## C-axis product of resistivity and mean free path of Ru (hcp) as a function of biaxial strain in the (0001) plane

The task is to find the biaxial strain in the (0001) plane at which the c-axis product of resistivity and mean free path of Ru (hcp) reaches 3.996 ×10⁻¹⁶ Ω m², within 0.009 ×10⁻¹⁶ Ω m². r2SCAN calculations in the unnamed plane-wave code provide the answer. The available runs cover 0, +1, +2 and +3 % and no settings in between.

Starting at 0 %, the result is 3.817 ×10⁻¹⁶ Ω m². Because the first run sits at an end of the range and falls short, the search continues on the one remaining side. Setting +1 % follows and yields 3.862 ×10⁻¹⁶ Ω m². The step helps but does not reach the target. The next run, at +2 %, gives 3.928 ×10⁻¹⁶ Ω m². The linear estimate from the last two runs puts the target near +3.0 %. We run the closest setting, +3 %, and get 3.998 ×10⁻¹⁶ Ω m². That result meets the tolerance, and the search ends after four runs.